**A search among crystals of three elements for a prescribed Young's modulus**

Among 13 crystals of three elements, a crystal is sought whose Young's modulus equals 69 GPa to within 10 GPa. Candidates are calculated one after the other with PET-MAD-S 1.6 in UPET 0.3.1. The mean nearest-neighbour distance of each candidate is known from earlier calculations and is listed below.

| candidate | structure | mean nearest-neighbour distance (Å) |
|---|---|---|
| SrTa3C6 | R3m | 1.720 |
| TiNbN2 | Pmm2 | 2.181 |
| CdIrSi3 | I4mm | 2.509 |
| Ta6C2N | P312 | 2.163 |
| AlInAs2 | P3m1 | 2.502 |
| In2AsP | P-4m2 | 2.592 |
| Si4GeC5 | Imm2 | 1.894 |
| Al4GaN5 | I-4 | 1.897 |
| GeSn2Pb | P3m1 | 2.739 |
| GeSn2N4 | P2_1/m | 1.923 |
| Sc2PBr | P4/mmm | 2.894 |
| AlMo6Sn | Pm-3 | 2.527 |
| AlInP2 | P3m1 | 2.415 |

For crystals of three elements, earlier results indicate that the Young's modulus is mostly lower where the mean nearest-neighbour distance is larger. The choice of the next candidate follows this.

The search begins with GeSn2N4, which gives 116 GPa. The result lies above the target. Moving to a larger mean nearest-neighbour distance, the next candidate is Ta6C2N, at 2.163 Å, and it gives 335 GPa. The result for Ta6C2N moved away from the target, contrary to the rule of thumb, so the mean nearest-neighbour distance is evidently not the only factor. The search continues. As the value exceeds the target, the next candidate is chosen with a larger mean nearest-neighbour distance. This is GeSn2Pb (2.739 Å), which yields 51 GPa. A straight line through the last two results puts the target at a mean nearest-neighbour distance of about 2.702 Å. In2AsP comes nearest among those left, at 2.592 Å. It gives 70 GPa. The search is complete, since this crystal meets the target, 69 GPa.